The aim is to find the pressure at which the maximum zone-centre phonon frequency without LO shift of AlP (zinc blende) reaches 453 cm⁻¹, within 2 cm⁻¹. This is determined by calculations with PBEsol in Quantum ESPRESSO 7.5. The set of admissible settings is restricted to 0, 1.5, 3 and 6 GPa.

Starting at 0 GPa, the value obtained is 435 cm⁻¹. At the extreme setting used first, the computed value is too low. The remaining settings lie on a single side, and 1.5 GPa is taken next. It gives 444 cm⁻¹.

From the last two points, a linear estimate puts the target at roughly 3.0 GPa. Using 3 GPa, the nearest available setting, the calculation gives 452 cm⁻¹. The deviation from 453 cm⁻¹ is within the tolerance. The search is therefore complete after three runs.